The aim here is to find the share of Se replaced by S at which Zn3CdTeSe3 (Pmm2) attains a volume per atom of 24.01 Å³, to within 0.09 Å³. The answer comes from calculations with PET-OMat-S, run in UPET 0.3.1. Within this study, a crystal can be computed at 0, 33.3, 66.7, 83.3 and 100 % only.

The search begins at 83.3 %, where the result is 24.29 Å³. The value exceeds the target. Since one point alone gives no direction, a further run follows at 100 %, yielding 23.85 Å³. None of the available settings reproduces 24.01 Å³ within the tolerance. The two adjacent settings 83.3 % and 100 % give results on either side of it. The closest is 100 %, at 23.85 Å³, while a straight line drawn between the two results crosses the target at approximately 94 %.